**Search among crystals of three elements for a target cohesive energy**

The question addressed was which of 11 crystals of three elements would have a cohesive energy of 3.3 eV/atom with a tolerance of 0.1 eV/atom. Calculations with r2SCAN in VASP were performed on one candidate at a time. Structural relaxation had been carried out separately, with r2SCAN+D3(BJ), prior to these calculations. The table below gives the known mean atomic mass of each candidate.

```
candidate  structure  mean atomic mass (u)
SnSeS           P2/m                  76.6
PTeI            P3m1                  95.2
SeCO             R3m                  35.7
BiTeI           P3m1                 154.5
AsTeI           P3m1                 109.8
SiTeS           Ima2                  62.6
TeCO             R3m                  51.9
Si2TeS3           Cm                  46.7
SiSeS           P2/m                  46.4
SbTeI           P3m1                 125.4
CSO              R3m                  20.0
```

Earlier work on crystals of three elements had shown a general tendency for a higher mean atomic mass to accompany a lower cohesive energy, and the search followed this tendency. The search began with PTeI, which gave a cohesive energy of 2.2 eV/atom. As the value fell short of the target, the next candidate was Si2TeS3, whose mean atomic mass was lower at 46.7 u. The result was 4.0 eV/atom. A straight line through the last two results put the target at a mean atomic mass of about 65.6 u. Of the candidates left, SiTeS came nearest, at 62.6 u, and it gave 3.7 eV/atom. By a linear estimate from the two latest results, the target corresponds to a mean atomic mass of about 83.8 u. The closest remaining candidate, SnSeS at 76.6 u, yielded 3.3 eV/atom. This crystal matched the target of 3.3 eV/atom, and the search ended after four runs.